For MoO3 (Cmcm), the strain along [001] under uniaxial stress giving a mean nearest-neighbour distance of 1.8054 Å, within 0.0006 Å, was sought. The runs used rev-vdW-DF2 in VASP 6.6.1. Runs were available for -2.4, -1.2, 0, +1.2 and +2.4 %, and only for these.

A first run was made at 0 %. It gave 1.8019 Å.

It is known that stretching a crystal usually moves its atoms apart. With the value too low, +2.4 % was chosen next and gave 1.8086 Å.

From the last two runs, a linear estimate placed the target near +1.3 %. Since +1.2 % was the closest available setting, it was used, giving 1.8051 Å.

Since this met the target within the tolerance, the search was complete after three runs.